Which of the films with (110) faces has the wanted electron affinity

This exercise looks for an electron affinity of 1.115 eV, within 0.100 eV, among 12 films with (110) faces. Candidates are run one after the other with PBE0@PBE in GPAW 26.7.0. The crystal structures were relaxed with PBE before these calculations.

The table below lists the band gap of each candidate from earlier calculations.

| candidate | crystal structure | film | band gap (eV) |
|---|---|---|---|
| LiSi2N3(110) | – | 9 Å, Li at the surface | 5.671 |
| CsKSnCl6(110) | F-43m | 11.1 Å | 4.757 |
| TlI(110) | rock salt | 12.6 Å | 3.482 |
| Cs2GeF6(110) | Fm-3m | 13.0 Å | 8.867 |
| SrCO3(110) | Pnma | 8.4 Å | 5.580 |
| Pb5TeS4(110) | C2/m | 8.2 Å | 2.413 |
| NbBO4(110) | I4_1/amd | 4.4 Å | 5.174 |
| Rb2BrCl(110) | P4/mmm | 8.7 Å | 5.700 |
| AlAs(110) | zinc blende | 10.1 Å | 2.054 |
| AlN(110) | zinc blende | 10.9 Å | 4.505 |
| AgPS3(110) | C2/m | 22.6 Å | 3.303 |
| Al5Sb2As3(110) | – | 10 Å, Sb at the surface | 1.469 |

Earlier results for films with (110) faces suggest a rule. Those with a larger band gap mostly show a smaller electron affinity, and this steers the choice.

The search begins with AlAs(110), which gives 4.045 eV. The value is too high. Rb2BrCl(110), with a larger band gap of 5.700 eV, comes next and gives 0.977 eV. Drawing a straight line through the last two results gives a band gap of about 5.536 eV for the target. Next, then, is SrCO3(110) (5.580 eV), with 1.558 eV. Since the value is above the target, the next choice is LiSi2N3(110), whose band gap is larger at 5.671 eV. The result is 1.137 eV. The result matches the target of 1.115 eV, so this is the crystal sought. The search ends after four runs.